Searching among crystals that contain magnesium for a given band gap

The task is to find which of 12 crystals that contain magnesium has a band gap of 0.95 eV, within 0.10 eV. The band gap is calculated with PBE in GPAW with local orbitals, one candidate at a time. The structures used here are not relaxed with the present method but had been relaxed earlier with PBEsol.

The mean atomic mass is already known for all candidates. It is listed in the following table.

| candidate | mean atomic mass (u) |
|---|---|
| MgZn5O6 (Cm) | 37 |
| MgZnO2 (P3m1) | 30 |
| MgZnGeSnO6 (R3) | 38 |
| MgZnHg2Se4 (I-42m) | 101 |
| MgZnHg2Se4 (Pmm2) | 101 |
| CaMgC2O6 (R-3) | 18 |
| NaMg14Nb (P-6m2) | 29 |
| MgZn3Ge4Te12 (Pm) | 102 |
| MgAg2SnS4 (I-4) | 61 |
| Na2Mg2SbAs (Pmma) | 49 |
| Mg2ZnCdS4 (Pm) | 44 |
| Mg5Cd3S8 (P222) | 45 |

For crystals that contain magnesium, previous results indicate that the mean atomic mass and the band gap tend to move in opposite directions, those with a higher mean atomic mass mostly having a smaller band gap. We use this to pick candidates.

The search starts with MgZnGeSnO6. Its band gap is 2.31 eV. Too high. Following the rule of thumb, we choose MgAg2SnS4, whose mean atomic mass of 61 u is higher, and find 0.75 eV. A straight line through the last two results puts the target at a mean atomic mass of about 58 u. Of the remaining candidates, Na2Mg2SbAs comes nearest, at 49 u, and it gives 1.00 eV. This crystal satisfies the search, which ends here after three runs.